Using VASP at the r2SCAN level, we searched for the pressure giving W2MoS9 (Cmmm) a mean nearest-neighbour distance of 2.3275 Å, within 0.0007 Å. Only 0, 0.5, 1 and 2 GPa can be used as settings for the runs.

Starting at 0 GPa, we obtain 2.3315 Å. At this stage the value is too high. Given that pressure usually brings the atoms closer together, the next setting is 0.5 GPa, at 2.3276 Å. That falls within the tolerance, which ends the search after two runs.